## Finding the biaxial strain in the (11-20) plane that gives Al2GaAs3 (P3m1) a chosen volume per atom

Which biaxial strain in the (11-20) plane gives Al2GaAs3 (P3m1) a volume per atom of 22.170 Å³? A deviation of up to 0.060 Å³ is accepted. The volume per atom is calculated with GFN1-xTB in tblite. Calculations can be done for -2, -1, 0, +1 and +2 % and for no other setting.

Start at 0 %. This gives 22.417 Å³.

So far the result is too high. We know that stretching a crystal usually gives it more volume. That points to -1 %, which gives 22.150 Å³.

Close enough to the target of 22.170 Å³. The search ends after two runs.

An interpolation between runs puts exactly 22.170 Å³ at about -0.93 %.